# Solution: the biaxial strain in the (010) plane needed for a given mean nearest-neighbour distance of HfTi3Si4 (Pmmm)

The task is to find the biaxial strain in the (010) plane at which HfTi3Si4 (Pmmm) has a mean nearest-neighbour distance of 2.6082 Å, to within 0.0030 Å. The mean nearest-neighbour distance is calculated with PBEsol in VASP 6.6.1. Runs are possible at -1, -0.5, 0, +0.5 and +1 % and at no other setting.

Starting at 0 %, we obtain 2.6205 Å. The value so far is too high. Since stretching a crystal usually moves its atoms apart, the next setting to try is -1 %, which gives 2.5939 Å. From a straight line through the two latest points, the target should be near -0.46 %. At -0.5 %, the nearest possible setting, we get 2.6071 Å. Since this value lies within the tolerance, no further run is needed.